For AlSe (single layer), I look for the biaxial strain in its plane that brings the ionisation energy to 5.99 eV, with a tolerance of 0.01 eV. Each run is an r2SCAN calculation in VASP. For this question, I am limited to -2, -1, 0, +1 and +2 %.

A run at -2 % comes first, and it yields 6.14 eV. At the extreme setting I started from, the result was too high. With just one direction left open, 0 % is next, and it gives 6.04 eV.

Fitting a straight line through the two latest runs, I estimate +1.0 %. At +1 %, the closest setting available, the value is 5.99 eV. That meets the tolerance, and the search is complete.